Which of 13 crystals of three elements has a band gap on the k-point mesh of 0.34 eV, within 0.06 eV? We calculate the band gap on the k-point mesh one candidate at a time with PBE+U in VASP. A gap below 0.1 eV counts as zero.

For each candidate, the table gives the formation energy known from earlier calculations.

| candidate | structure | formation energy (eV/atom) |
|---|---|---|
| V2TlO5 | Pmn2_1 | -2.18 |
| GdCo2Pb9 | P6/mmm | 0.26 |
| EuCrC3 | Pmma | 0.19 |
| CrAg5F8 | R-3m | -1.72 |
| GdNi9Sn4 | I4/mcm | -0.25 |
| Na2V3O8 | P4bm | -2.36 |
| Hf9MnO20 | C2/m | -3.76 |
| Cr2SeO5 | C2/m | -1.56 |
| K2V4O9 | C2/m | -2.45 |
| EuIr2As2 | P3_221 | -0.61 |
| GdIr4Ge12 | Im-3 | -0.20 |
| EuNi2Au4 | C2/c | -0.24 |
| K2MnF5 | C2/m | -2.98 |

We let earlier results guide the choice: for crystals of three elements, the band gap on the k-point mesh is mostly smaller where the formation energy is higher.

A first calculation for CrAg5F8 yields 0.86 eV. That is too high, so we take a crystal with a higher formation energy: GdNi9Sn4, with -0.25 eV/atom. It gives 0.00 eV. A straight line through the last two results places the target at a formation energy of about -0.83 eV/atom. Among the remaining candidates, EuIr2As2 comes nearest, with -0.61 eV/atom, and gives 0.32 eV. That matches the target 0.34 eV within the tolerance, and the search stops at this crystal after three runs.